We have 14 crystals that contain tellurium, and we want the one whose density comes to 7.185 g/cm³, give or take 0.100 g/cm³. Each candidate gets its own TPSS calculation in VASP 6.6.1.

The mean atomic mass is known for each crystal on the list:

| candidate | mean atomic mass (u) |
|---|---|
| ZnCdTe2 (P3m1) | 108.25 |
| SnPbTe2 (P4/mmm) | 145.28 |
| KLiTe (P4/nmm) | 57.88 |
| Mg2TeS (P4/mmm) | 52.07 |
| Ga2TeSe (P4/mmm) | 86.50 |
| ZnHgTeSe (R3m) | 118.14 |
| Zn4TeSe2O (P-42m) | 70.38 |
| Al2TeSe (P4/mmm) | 65.13 |
| In2TeSe (P4/mmm) | 109.05 |
| BaTe (rock salt) | 132.47 |
| TeSO6 (R-3) | 31.96 |
| Cd2TeS (R3m) | 96.12 |
| Zn2TeS (R3m) | 72.60 |
| Mg3Te2Se (Imm2) | 67.85 |

To choose the next candidate, we lean on earlier results for crystals that contain tellurium, which show that those with a higher mean atomic mass mostly have a higher density.

Our first choice is Mg3Te2Se, and we get 3.563 g/cm³. This is below the target. The next crystal is SnPbTe2, whose mean atomic mass of 145.28 u is higher. It gives 7.135 g/cm³. So SnPbTe2 is our crystal, with 7.135 g/cm³, close enough to 7.185 g/cm³. We needed two runs.